# WMoS4 (Pm): finding the biaxial strain in the (001) plane for a given strain normal to the plane

Find the biaxial strain in the (001) plane that brings the strain normal to the plane of WMoS4 (Pm) to -0.53 % within 0.05 %. Calculations use PET-OMAD-S+D3(BJ) in UPET 0.3.1. We may carry out runs at -1, -0.5, +0.5 and +1 % and at no intermediate or additional settings.

At -0.5 % the result is 0.27 %. So far the result is too high, and a crystal that is stretched in a plane usually gets thinner across it. This points to +1 %, where we obtain -0.53 %. This falls within the tolerance, which ends the search.